The aim is a film height of 2.863 Å for ZrHf2S6 (single layer), with a tolerance of 0.007 Å. The required biaxial strain in its plane is located by a series of PBEsol calculations in VASP 6.6.1. The settings considered here are restricted to -2, -1, 0, +1 and +2 %.

An initial run is made at 0 % and results in 2.899 Å.
Since the value is too high and the direction of change is not yet known, a second calculation is carried out at +1 %, yielding 2.864 Å.
With this value, the target of 2.863 Å is met within the tolerance, so the search was ended after two runs.